### The volume per atom at which TlBr (CsCl type) attains a chosen band gap

The aim here is to find the volume per atom at which TlBr (CsCl type) has a band gap of 2.03 eV to within 0.05 eV. We address this with r2SCAN in VASP. Runs are available at 26.66, 28.317, 29.817, 29.965, 30.702, 30.812, 31.285, 31.909, 32.144, 33.272, 33.791 and 35.447 Å³ and at no other settings.

At 33.791 Å³, the starting point, the result is 2.47 eV.
This is too high, and a single run does not tell us which way to go, so we made a second run at 32.144 Å³. It gives 2.35 eV.
A straight line through the last two runs reaches the target at about 27.75 Å³. The nearest available setting is 28.317 Å³, which gives 2.00 eV.
That result lies within the tolerance, and no further runs were needed. The search took three runs in total.